Using PBE in GPAW 26.7.0, we look for the thickness of a hydrogen-capped film with (11-20) faces at which SiGe (wurtzite) has an ionisation energy of 5.128 eV, give or take 0.030 eV. We can only run the calculation at 5.9, 7.9, 9.9 and 11.9 Å.

The first run, at 11.9 Å, gives 4.526 eV. A first run at the outermost setting gave a value that was too low. The only way to go from there is toward the other end, so we tried 9.9 Å next and got 4.642 eV. That moved in the right direction, though not far enough. The next run is at 5.9 Å, further on, and gives 5.111 eV. That is within the tolerance, so the search stops here.